## In2Au (Fm-3m): reaching a target volume per atom by varying the biaxial strain in the plane normal to [001]

The question here is at which biaxial strain in the plane normal to [001] the volume per atom of In2Au (Fm-3m) reaches 23.50 Å³, within 0.01 Å³. Calculations with PBEsol in the unnamed plane-wave code answer it. One thing to be aware of is that the setting cannot be varied freely. Runs are possible at -4.62, 0, +0.95, +1.23 and +3.04 % and at no other values.

The first run, at +1.23 %, gives 23.54 Å³. The current result is too high, and stretching a crystal usually gives it more volume. Putting those two together, the next setting to try was 0 %. It gave 23.31 Å³. Drawing a straight line through the last two results puts the target at roughly +1.02 %. The closest setting I could use is +0.95 %, and it gives 23.48 Å³. Neither +0.95 % nor +1.23 % gives a value within the tolerance, although the target of 23.50 Å³ lies between their results and they are adjacent settings. The closest is +0.95 %, with 23.48 Å³. A linear estimate places the target at about +1.04 %.